# Band gap of CdBr2 (R-3m) as a function of number of layers

Target: band gap of CdBr2 (R-3m) equal to 2.914 eV (tolerance 0.030 eV). Varied: number of layers. Method: PBEsol+D3, PySCF 2.15.1. Input structures: relaxed with r2SCAN+D3(BJ). Runs exist for 1, 2, 3 and 5 layers only. Other settings are not covered.

At 1 layer, the first calculation yields 3.336 eV.
The search started at an end of the setting range. That run gave a value above the target, so the remaining candidates all lie on one side of it. 3 layers is next and gives 2.898 eV.
That lies within the tolerance, so no further runs are made.